Worked solution: matching the mean nearest-neighbour distance of Pd (fcc) by choice of share of Pd replaced by Co

Problem: at which share of Pd replaced by Co does the mean nearest-neighbour distance of Pd (fcc) reach 2.775 Å, within 0.020 Å? I answer this with PBE calculations in VASP 6.6.1. The settings available to me are 0, 25, 50, 75 and 100 %, and nothing in between.

I start at 25 %, which gives 2.732 Å. Too low. I need a second run to see which way to move, and at 75 % I obtain 2.578 Å. I draw a straight line through the last two results. It meets the target near 11 %, so I run at 0 %, the closest setting, and get 2.786 Å. This satisfies the tolerance, so no further run is needed.

The table below lists every run I made, in the order I made them.

| share replaced (%) | mean nearest-neighbour distance (Å) |
|---|---|
| 25 | 2.732 |
| 75 | 2.578 |
| 0 | 2.786 |